Goal: among 9 crystals of space group P3m1 that contain rhodium, find one with a minimum optical phonon frequency of 93.5 cm⁻¹ within 2.0 cm⁻¹. The minimum optical phonon frequency is computed with SevenNet-0 in SevenNet for one candidate after another. Earlier calculations give the mean nearest-neighbour distance for each candidate, as follows.

| candidate | mean nearest-neighbour distance (Å) |
|---|---|
| Al3CoNiRh | 2.50 |
| PtRhRu2 | 2.69 |
| Al3NiPtRh | 2.56 |
| AgRh2Ru | 2.70 |
| Ni2RhMo | 2.57 |
| RhIr2Mo | 2.73 |
| NiCuRh | 2.54 |
| Co2RhMo | 2.55 |
| Al3NiRhIr | 2.55 |

Earlier results for crystals of space group P3m1 that contain rhodium show that those with a larger mean nearest-neighbour distance mostly have a lower minimum optical phonon frequency. This relation guides the choice among the candidates.

1. I began with AgRh2Ru. Its minimum optical phonon frequency comes out as 50.7 cm⁻¹.
2. The value lies below the target, which points to a smaller mean nearest-neighbour distance. The next candidate is Ni2RhMo, with 2.57 Å, and it yields 63.8 cm⁻¹.
3. Since the result is below the target, I picked a crystal with a smaller mean nearest-neighbour distance: Al3CoNiRh, at 2.50 Å. It gives 123.9 cm⁻¹.
4. The straight line through the last two results meets the target near a mean nearest-neighbour distance of 2.54 Å, so I ran NiCuRh, whose mean nearest-neighbour distance of 2.54 Å is the closest left. It gives 92.5 cm⁻¹.

That matches the target of 93.5 cm⁻¹, and the search ends after four runs.